Among 11 crystals that contain carbon, we look for a density of states near the Fermi level of 0.263 states/eV per atom within 0.006 states/eV per atom, computing each candidate with LDA in Quantum ESPRESSO. We take the crystal structures as relaxed with rev-vdW-DF2 and do not relax them again.

The mean atomic mass is already known for every candidate. The table lists it:

```
candidate   structure  mean atomic mass (u)
Al4GeC2           R3m                  29.2
Si4GeC3          Pmm2                  27.6
GePbTeC           R3m                 104.9
SiGe2C           P3m1                  46.3
Si3Ge2PbC2       P3m1                  57.6
Si3Sn2C5          R3m                  38.2
Si2SnC            R3m                  46.7
Si2C3             R3m                  18.4
Si2SnPbC2        P3m1                  67.7
Si3C2            Imm2                  21.7
Si3GeSn2C4        R3m                  44.2
```

Earlier results for crystals that contain carbon show that those with a higher mean atomic mass mostly have a higher density of states near the Fermi level. This guides the choice of the next candidate. We start with SiGe2C. The calculation gives 0.428 states/eV per atom. This is too high, so we take a crystal with a lower mean atomic mass next: Si2C3, whose mean atomic mass is 18.4 u. It gives 0.133 states/eV per atom. A straight line through the last two results puts the target at a mean atomic mass of about 30.7 u. Among the remaining candidates Al4GeC2 comes nearest (29.2 u), and it gives 0.265 states/eV per atom. The target is met by Al4GeC2, with 0.265 states/eV per atom. In total we use three runs.